At what biaxial strain in the (001) plane does NaSr2LaTi4O12 (P-42m) reach a minimum direct gap of 2.277 eV, within 0.004 eV? To find out, I run calculations with r2SCAN+D3(BJ) in the unnamed plane-wave code. For reference, the settings that can be run are -1.6, -0.8, 0, +0.8 and +1.6 %. Values in between cannot be computed directly.

First run: at 0 %, the value is 2.303 eV. That is higher than wanted. A second run at +0.8 %, to find the direction, gives 2.286 eV. Still short of the target in the same direction. The run at +1.6 % gives 2.275 eV. This lies within the tolerance of the target, so the search ends here.